Using optB88-vdW in SIESTA 5.4.2, we calculate the volume per atom of 10 crystals of space group I-42d one by one until we find a volume per atom of 24.9 Å³ within 0.4 Å³. As a guide we use the mean atomic mass, known for all candidates and listed below.

| candidate | mean atomic mass (u) |
|---|---|
| InAgS2 | 71.7 |
| AgGaS2 | 60.4 |
| MgCdTe2 | 98.0 |
| ZnSnSb2 | 106.9 |
| CdGeP2 | 61.7 |
| CdSnP2 | 73.3 |
| ZnSiP2 | 38.9 |
| CdPbP2 | 95.4 |
| Al2GeSe | 51.4 |
| GeSnP2 | 63.3 |

Previous results for crystals of space group I-42d indicate that the volume per atom is mostly larger when the mean atomic mass is higher. That helps us choose among the candidates.

The first calculation, for ZnSnSb2, gives 32.6 Å³.

The value exceeds the target. Next is InAgS2, with a lower mean atomic mass, namely 71.7 u. The calculation gives 25.2 Å³.

The search ends here, since this is the crystal we wanted.